### La2In (P6_3/mmc): setting the volume per atom by means of the biaxial strain in the (0001) plane

The question is at which biaxial strain in the (0001) plane the volume per atom of La2In (P6_3/mmc) reaches 34.224 Å³, within 0.070 Å³. Calculations with r2SCAN in VASP 6.6.1 provide the answer. Only the settings 0, +1, +2 and +3 % can be examined, as the runs are restricted to these values.

At 0 %, the initial run yields 32.858 Å³. It is known that stretching a crystal usually gives it more volume. As the result so far was too low, the search continued with +1 %, yielding 33.316 Å³.

A linear estimate based on the two most recent runs places the target near +3.0 %, so the next calculation is made at +3 %, the closest available setting. It yields 34.261 Å³. This is close enough to the target of 34.224 Å³, and the search ended after three runs.